**Finding the pressure that gives TaNb2VO10 (Pm) the wanted density**

Here's the question: at which pressure does the density of TaNb2VO10 (Pm) reach 5.421 g/cm³, to within 0.020 g/cm³? We answer it with PET-MAD-S 1.6 calculations in UPET 0.3.1. Here the choice is fixed in advance: a run is possible at 0, 4, 8 and 12 GPa and at no other setting.

At 4 GPa, the first calculation comes out at 5.216 g/cm³. Here is the reasoning. The value is too low, and pressure raises the density. Following that, we pick 8 GPa and get 5.331 g/cm³.

From a linear estimate based on the last two runs, the target should be near 11.1 GPa, so the next run is at 12 GPa, the nearest available, giving 5.434 g/cm³. That is within the tolerance, so we stop.

Below is every run from the steps above, kept in the order they happened.

```
pressure (GPa),density (g/cm³)
4,5.216
8,5.331
12,5.434
```